Goal: find the strain along [11-20] under uniaxial stress at which the volume per atom of Zr4Nb2C3N3 (P-3m1) reaches 11.849 Å³, within 0.010 Å³. Calculations with PBEsol in VASP 6.6.1 answer this. Possible settings: 0, +1.2, +2.4 and +3.6 % only.

At 0 % the result is 11.740 Å³. Stretching a crystal usually gives it more volume. With the current value too low, that points to +1.2 %, which gives 11.812 Å³. Not far enough yet. The next run, further along at +3.6 %, gives 11.952 Å³. The target lies between the results at +1.2 % and +3.6 %, so the next run is at +2.4 %, between them. It gives 11.883 Å³. No setting meets the target of 11.849 Å³. The results of +1.2 % and +2.4 %, neighbouring settings, lie on either side of it, but neither is within the tolerance. Closest is +2.4 %, with 11.883 Å³. A straight line between the two results reaches 11.849 Å³ at about +1.8 %.